# Which pressure gives the wanted Drude plasma energy for Pb (fcc)

For Pb (fcc), I need the pressure that brings the Drude plasma energy to 9.643 eV, within 0.020 eV. The runs use PBEsol in VASP. Runs are possible at 0, 1, 2 and 3 GPa only.

I begin with 0 GPa and get 9.467 eV. Since the first run sat at an extreme setting and gave too low a value, only one direction is left to search. The next run used 2 GPa. It gave 9.797 eV.

A linear estimate gives about 1.1 GPa. I take 1 GPa, the nearest setting, and get 9.641 eV. That meets the target of 9.643 eV, and I end the search.

The runs described above, in the order they were made:

```json
[
  {"pressure (GPa)": 0, "Drude plasma energy (eV)": 9.467},
  {"pressure (GPa)": 2, "Drude plasma energy (eV)": 9.797},
  {"pressure (GPa)": 1, "Drude plasma energy (eV)": 9.641}
]
```